Question: which of 11 films that contain thallium reaches a work function of 2.335 eV, within 0.100 eV? I compute candidates one by one using PBEsol in VASP 6.6.1. Earlier calculations supply the following mean nearest-neighbour distances for the candidates.

```
candidate          crystal structure                     film  mean nearest-neighbour distance (Å)
TlAuP2(11-20)                    R3m                    8.1 Å                                 2.40
TlMo3Se3(0001)                P6_3/m                    6.7 Å                                 2.64
BaMg2Tl(110)                 Heusler                    5.4 Å                                 3.18
Mg3Al4Tl2Cu3(001)                  –  11 Å, Tl at the surface                                 2.60
Tl2SnPbTe4(100)                    –   7 Å, Tl at the surface                                 3.05
RbNaTl2(001)                       –   8 Å, Rb at the surface                                 3.35
Tl2NiSnTe4(100)                I-42m                   12.5 Å                                 2.74
TlNi2Se2(101)                 I4/mmm                    7.3 Å                                 2.36
Li2MgTl(110)                 Heusler                    9.4 Å                                 2.95
TlAuSe2(100)                   I-4m2                    5.5 Å                                 2.60
MgTl2(0001)                        –   7 Å, Tl at the surface                                 2.96
```

Among films that contain thallium, a larger mean nearest-neighbour distance has mostly gone with a smaller work function in earlier results. This guides which candidate I try next.

My first run is for MgTl2(0001). The work function is 3.695 eV. The result is above the target. Next is RbNaTl2(001), whose mean nearest-neighbour distance is larger at 3.35 Å. It gives 2.104 eV. A linear estimate places the target at about 3.29 Å in mean nearest-neighbour distance. Among the remaining crystals, BaMg2Tl(110) (3.18 Å) is nearest. Its result is 2.382 eV. This crystal meets the target, which ends the search after three runs.